Using WC in Quantum ESPRESSO, we search for the pressure at which the band gap of SiO2 (C222_1) equals 5.74 eV within 0.01 eV. The atomic positions and cell shapes were relaxed with HSE06 first. Keep in mind that runs exist for 0, 1.5, 3 and 4.5 GPa only.

Starting at 4.5 GPa, we obtain 5.94 eV. Our first run sat at the end of the range of settings, and its value came out too high. Only settings on one side remain, so we try 1.5 GPa next, which gives 5.85 eV. This is an improvement, but not yet enough, so we continue to 0 GPa and get 5.74 eV. This meets the target: at 0 GPa the result is 5.74 eV, after three runs in total.